The search covers 11 crystals that contain sulfur. Target: a volume per atom of 18.5 Å³, within 0.5 Å³. Each candidate is calculated in turn, with PBEsol in VASP.

The table below gives the known mean atomic mass of each candidate.

| candidate | mean atomic mass (u) |
|---|---|
| Zn3Te2S (I4/mmm) | 80.57 |
| Pb4TeSe2S (Pmm2) | 143.30 |
| LiSbS3 (R3c) | 44.98 |
| BaS2 (Cmcm) | 67.15 |
| Au2SnS3 (Imm2) | 101.47 |
| Sn2Pb4TeSe4S (Amm2) | 128.48 |
| CaMn2S3 (P-3m1) | 41.02 |
| Ti2S3O (Amm2) | 34.65 |
| Rb2Y2S3O (Pm) | 57.62 |
| In2SeS2 (Imm2) | 74.55 |
| LiAgS (half-Heusler) | 48.96 |

For crystals that contain sulfur, mean atomic mass and volume per atom tend to rise together. Earlier results show a higher mean atomic mass mostly paired with a larger volume per atom. This steers the choice. The opening candidate, Sn2Pb4TeSe4S, yields 28.3 Å³. The result exceeds the target. So the search moves to a lower mean atomic mass, picking Rb2Y2S3O (57.62 u). The result is 24.5 Å³. That is too high. The next candidate has a lower mean atomic mass: Ti2S3O, at 34.65 u. It gives 16.2 Å³. The linear estimate calls for a mean atomic mass near 41.02 u. The closest remaining candidate is CaMn2S3, with 41.02 u. The result is 18.2 Å³. This is the crystal sought. The search ends after four runs.